The question is which share of Si replaced by Se gives SiO2 (rutile) a maximum gap near the Fermi level of 3.8 eV, allowing a deviation of 0.2 eV. I answer it with CP2K, at the PBEsol level. Before these calculations I relaxed the crystal structures with a different method, HSE06. Only the settings 0, 6.25, 12.5 and 25 % are open to calculation.

The first run, at 25 %, gives 2.2 eV.

I began at an extreme setting, and the value came out too low. That leaves the settings on a single side, and of these I take 12.5 % next. The result is 3.2 eV.

On a straight line through the last two runs the target lies at about 5.0 %, so I go to 6.25 %, the nearest setting on offer. It gives 3.9 eV.

This result lies close enough to 3.8 eV, and the search ends after three runs.